Sought is the strain along [11-20] under uniaxial stress at which YSc5In2N8 (R3m) has a density of 5.483 g/cm³ (within 0.007 g/cm³). Calculations with r2SCAN in the unnamed plane-wave code are used for this. No settings other than 0, +1.5, +3 and +4.5 % are accessible for the runs.

The first run is made at +3 %, and 5.530 g/cm³ is obtained.

Because stretching a crystal usually lowers its density, a value that is too high indicates on which side the next setting should lie. The setting +4.5 % was taken and yielded 5.481 g/cm³.

The target of 5.483 g/cm³ is reached within the tolerance. No further settings were tried.